One candidate at a time, PET-OMAD-S+D3(BJ) runs in UPET 0.3.1 look for a crystal among 15 crystals of two elements with an estimated Vickers hardness of 22.78 GPa, within 0.80 GPa. Earlier calculations already provide the mean nearest-neighbour distances of the candidates, shown here:

| candidate | structure | mean nearest-neighbour distance (Å) |
|---|---|---|
| BP | zinc blende | 1.9422 |
| GaSb | zinc blende | 2.6136 |
| AlP | wurtzite | 2.3465 |
| InP | wurtzite | 2.5196 |
| InN | zinc blende | 2.1471 |
| Ge3C5 | Cm | 1.7635 |
| InAs | zinc blende | 2.6107 |
| InSb | wurtzite | 2.7856 |
| AlN | wurtzite | 1.8805 |
| AlN | zinc blende | 1.8850 |
| GaP | zinc blende | 2.3328 |
| SnC7 | P-43m | 1.6969 |
| AlSb | wurtzite | 2.6321 |
| GaAs | zinc blende | 2.4266 |
| InAs | wurtzite | 2.6082 |

Earlier results for crystals of two elements show that a larger mean nearest-neighbour distance mostly goes with a lower estimated Vickers hardness, which guides the choice.

1. SnC7 comes first. Its estimated Vickers hardness is 29.96 GPa.
2. The result is too high. Next comes BP, whose mean nearest-neighbour distance is larger (1.9422 Å). It gives 20.66 GPa.
3. A straight line through the last two results puts the target at a mean nearest-neighbour distance of about 1.8863 Å. Of those left, AlN (zinc blende) comes nearest (1.8850 Å) and gives 17.43 GPa.
4. Moving away from the target, AlN (zinc blende) shows that mean nearest-neighbour distance is not the only factor. The search goes on. To go up, the next choice is Ge3C5, whose mean nearest-neighbour distance of 1.7635 Å is smaller. It gives 22.92 GPa.

That matches the target of 22.78 GPa, so this is the crystal sought, found after four runs.